At what shear strain between [0001] and [11-20] does Al2O3 (R-3c) reach a minimum optical phonon frequency of 295.9 cm⁻¹, to within 0.6 cm⁻¹? Calculations with PBEsol in the unnamed code can settle this. The settings available are 0, +1.5, +3 and +4.5 %. No other values can be run.

At 0 % the result is 297.6 cm⁻¹. Too high on the first try, and that try was already at one end of the range. So the remaining candidates all lie on one side, and the next run uses +1.5 %, giving 296.2 cm⁻¹. That is within the tolerance, so the search stops here.